## Biaxial strain in the (111) plane required for a given electronic permittivity of AlN (zinc blende)

Target: electronic permittivity of AlN (zinc blende) equal to 4.600 ± 0.006, varying the biaxial strain in the (111) plane. Method: PBE, run in VASP. Calculations are available only at the following settings: -2, -1, 0, +1 and +2 %.

The first run, at 0 %, gives 4.618.

This is too high. A single run does not show the direction of change, so a second run is made at +2 %, giving 4.696.

The last step went the wrong way, so the next run is at -1 %, on the other side. It gives 4.587.

None of the available settings gives a result within the tolerance of the target value. The results for -1 % and 0 %, which are neighbours, enclose 4.600. The closer one belongs to -1 % and amounts to 4.587. Linear interpolation places the target at about -0.6 %.